### Finding the biaxial strain in the (110) plane at which InSb (zinc blende) reaches a chosen minimum direct gap

Using VASP 6.6.1 with HSE06, several runs were made to find the biaxial strain in the (110) plane at which InSb (zinc blende) has a minimum direct gap of 0.275 eV, allowing a difference of 0.020 eV. It should be kept in mind that runs are possible only at -1.6, -0.8, 0 and +0.8 %.

The first run, at 0 %, gives 0.334 eV. The result lies above the target, but with only one run it is not clear which way to move. A second run at -0.8 % gives 0.376 eV. From the last two runs, a straight line would reach the target near +1.12 %. Since the nearest available setting is +0.8 %, the next run uses it and gives 0.230 eV. The search ends without a match. The results for 0 % and +0.8 % bracket the target of 0.275 eV, but both are outside the tolerance, and there is no setting between them. The nearest result is 0.230 eV, from +0.8 %. Drawing a straight line between the two results gives an estimate of about +0.45 % for the target.